This record addresses the following question: at which strain along [001] under uniaxial stress does the band gap of GaInN2 (P-4m2) reach 0.331 eV, within 0.007 eV? The answer is determined by calculations with PBEsol in Quantum ESPRESSO. Calculations are available only at the following settings: -2.4, -1.2, 0, +1.2 and +2.4 %.

The search begins at 0 %, where the result is 0.293 eV. The result lies below the target. To establish the direction, a second calculation is performed at −2.4 %, which yields 0.354 eV. A straight line through the last two runs reaches the target at about −1.5 %. The nearest available setting is −1.2 %, which gives 0.326 eV. The search therefore ends, having required three runs in total.